## Step by step: setting the band gap of AlGa4As5 (Imm2) with the strain along [010] under uniaxial stress

For AlGa4As5 (Imm2), we want to find the strain along [010] under uniaxial stress at which the band gap comes to 0.568 eV, within 0.007 eV. We answer this with calculations using PBEsol in GPAW. It helps to know from the start that runs are possible only at 0, +0.75, +1.5 and +2.25 % and at no setting in between.

The search starts at +2.25 %, where the result is 0.520 eV.

A value that is too low at an extreme setting narrows the search a good deal: only the settings on one side are left. Following this, we move on to +0.75 %. The calculation gives 0.618 eV.

The last two runs define a straight line, and that line reaches the target near +1.52 %. The closest setting on offer is +1.5 %. It gives 0.568 eV.

That result lies within the tolerance, and we can stop here. The search took three runs.